The goal is a minimum direct gap of 3.23 eV, within 0.01 eV, for ScAlGa2O6 (P1). The setting to adjust is the biaxial strain in the (100) plane, and each run uses PBEsol in the unnamed plane-wave code. Keep in mind that calculations are possible at 0, +0.5, +1 and +1.5 % only.

We start at +1.5 % and obtain 3.12 eV. Since the starting setting was an extreme one and its result came out too low, the search can only move in one direction. Trying +0.5 % gives 3.19 eV. Drawing a straight line through the last two results gives an estimate of about −0.07 %. We run at 0 %, the nearest available setting, and get 3.23 eV. So the answer is 0 %, where the value is 3.23 eV. It took three runs to reach 3.23 eV.

In the table that follows, the runs described above are given in the same order as they were run.

| strain (%) | minimum direct gap (eV) |
|---|---|
| 1.5 | 3.12 |
| 0.5 | 3.19 |
| 0 | 3.23 |